Target minimum direct gap across crystals of three elements

This search looks for a minimum direct gap of 1.004 eV, within 0.100 eV, among 9 crystals of three elements, calculating one candidate at a time with r2SCAN+D3(BJ) in GPAW. The crystal structures were relaxed beforehand with PBE+D3(BJ).

The mean atomic mass is already known for every candidate:

```
candidate	structure	mean atomic mass (u)
MgB2Cl8	P-3m1	29.96
Al2PN	P-6m2	24.74
LiH2N	Pccn	5.74
SiPBr	Ima2	46.32
BiIO	P4/nmm	117.29
MgH2O2	P-3m1	11.66
ZnGa2S4	I-4	47.58
AuSbO2	P4mm	87.68
Bi2Te2O	P4/nmm	137.83
```

Within crystals of three elements, earlier results indicate that the minimum direct gap is mostly smaller where the mean atomic mass is higher. This guides which candidate comes next.

First calculated is MgB2Cl8: 4.093 eV.

The value exceeds the target, which points to a higher mean atomic mass. BiIO, with 117.29 u, gives 2.188 eV.

Since the result lies above the target, Bi2Te2O comes next, with a higher mean atomic mass of 137.83 u. Its value is 1.004 eV.

This crystal fits the target, and no further candidates are needed.